## Finding the biaxial strain in the (001) plane that gives SmCo2Ge2 (I4/mmm) a chosen density

This section determines the biaxial strain in the (001) plane that brings the density of SmCo2Ge2 (I4/mmm) to 8.845 g/cm³ within 0.010 g/cm³. The calculations use PBEsol in VASP 6.6.1. The calculations cover only the settings -2.4, -1.6, -0.8 and 0 %.

We begin at -0.8 % and obtain 8.720 g/cm³. The value so far is too low. Since stretching a crystal usually lowers its density, the next run moves to -1.6 %, which gives 8.787 g/cm³.

From a linear estimate through the last two points, the target lies at about -2.29 %. At -2.4 %, the closest available setting, the calculation gives 8.848 g/cm³. This lies within the tolerance, and the search ends after three runs.